At which strain along [001] under uniaxial stress does the band gap of Ge2Se3S (C2) reach 1.69 eV, within 0.01 eV? PBE calculations in GPAW answer this. Calculations are limited to the settings -1.6, -0.8, 0, +0.8 and +1.6 %.

The first run, at +0.8 %, gives 1.74 eV. Since one run cannot tell which way lowers the value, the next run is at 0 %, giving 1.72 eV. The value moved toward the target without reaching it. Going further, to −0.8 %, gives 1.69 eV. That meets the target 1.69 eV within the tolerance. Search complete after three runs.